### Determination of the strain along [0001] under uniaxial stress at which TiTa4NbC6 (P3m1) reaches a specified density

The aim is to determine the strain along [0001] under uniaxial stress for which TiTa4NbC6 (P3m1) attains a density of 11.85 g/cm³, within a tolerance of 0.01 g/cm³. The calculations are carried out in VASP with PBEsol. Calculations are available only at the following settings: 0, +0.8, +1.6 and +2.4 %.

The first run, at 0 %, gives 11.99 g/cm³.

So far the result is too high. It is known that stretching a crystal usually lowers its density. The search therefore moves to +1.6 %, which yields 11.89 g/cm³.

The straight line defined by the last two runs meets the target at approximately +2.24 %. The next run is therefore made at +2.4 %, the nearest available setting, giving 11.85 g/cm³.

This value meets the target of 11.85 g/cm³ within the tolerance, which concludes the search.